Exercise: which of 12 crystals that contain boron has a phonon-limited resistivity at 300 K of 8.5 μΩ cm, within 1.0 μΩ cm? The phonon-limited resistivity at 300 K is calculated with PBEsol in the unnamed code, one candidate at a time.

Earlier calculations give the Drude plasma energy of each candidate. They are listed below.

| candidate | structure | Drude plasma energy (eV) |
|---|---|---|
| Sc3InB | Pm-3m | 2.596 |
| YAg2B2C | I4/mmm | 4.958 |
| NbB | Cmcm | 4.918 |
| NbB2 | P6/mmm | 8.505 |
| CoW2B2 | Immm | 4.369 |
| Li2YB2C | I4/mmm | 4.018 |
| MoB2 | I4_1/amd | 7.164 |
| MgB2 | P6/mmm | 7.125 |
| NiW2B2 | Immm | 3.476 |
| HfB2 | P6/mmm | 4.746 |
| Hf2BC | R-3m | 5.662 |
| RuB2 | P6_3/mmc | 3.582 |

What do earlier results tell us? For crystals that contain boron, the phonon-limited resistivity at 300 K is mostly lower when the Drude plasma energy is higher. We pick candidates with this in mind.

We start with Sc3InB. The result is 106.5 μΩ cm. This is too high. So we pick a crystal with a higher Drude plasma energy: NbB2, with 8.505 eV. It gives 8.6 μΩ cm. This is the crystal sought. We found it after two runs.